Finding the share of Na replaced by Rb that gives NaBr (rock salt) the wanted Young's modulus

The Young's modulus of NaBr (rock salt) should come to 17.87 GPa, within 0.60 GPa. I searched for the share of Na replaced by Rb that does this, using PBEsol in VASP 6.6.1. Keep in mind that the settings are limited to 0, 25, 50, 75 and 100 %.

I started at 0 %. That gave 31.90 GPa. My first run was at an end of the range. The value came out too high. That leaves settings on one side only, so I moved to 50 %. It gives 21.27 GPa. A straight line through the two latest results hits the target near 66 %. The nearest setting is 75 %, and there the result was 19.37 GPa. A straight line through the last two runs reaches the target at about 95 %. The nearest available setting is 100 %. It gave 17.87 GPa. This lies within the tolerance of the target. The search took four runs.

Here are all the runs, in the order I made them.

| share replaced (%) | Young's modulus (GPa) |
|---|---|
| 0 | 31.90 |
| 50 | 21.27 |
| 75 | 19.37 |
| 100 | 17.87 |